## Candidate selection for a required mean nearest-neighbour distance among crystals that contain aluminium

The task is to find which of 10 crystals that contain aluminium has a mean nearest-neighbour distance of 2.00 Å, to within 0.02 Å. The mean nearest-neighbour distance is calculated for one candidate at a time with PET-OMAD-S in UPET 0.3.1.

For guidance, the mean atomic mass of each candidate, already known, is tabulated below.

```
candidate            mean atomic mass (u)
AlGa3As3N (Cm)                         59
Al2Cu5Pt (R-3m)                        71
Al8Sb3As2P3 (Pm)                       51
Al2In4SbAs5 (Cm)                       84
YAlIn2N4 (I4/mmm)                      50
TiNbAl4CuRu (P-4m2)                    52
Ti2AlC (P6_3/mmc)                      34
AlRe2 (I4/mmm)                        133
Al4AsN3 (P-43m)                        28
Al2GaIn3N6 (P3m1)                      46
```

Past results for crystals that contain aluminium suggest that a higher mean atomic mass mostly means a larger mean nearest-neighbour distance, and this is used to guide the search.

1. Starting with Al2In4SbAs5, the mean nearest-neighbour distance comes out at 2.54 Å.
2. The value exceeds the target. We therefore moved to Ti2AlC, whose mean atomic mass is lower at 34 u, and obtained 2.28 Å.
3. Being too high, this points towards a lower mean atomic mass. The candidate Al4AsN3, with a mean atomic mass of 28 u, gives 2.01 Å.

This crystal fits the target, and the search stops here.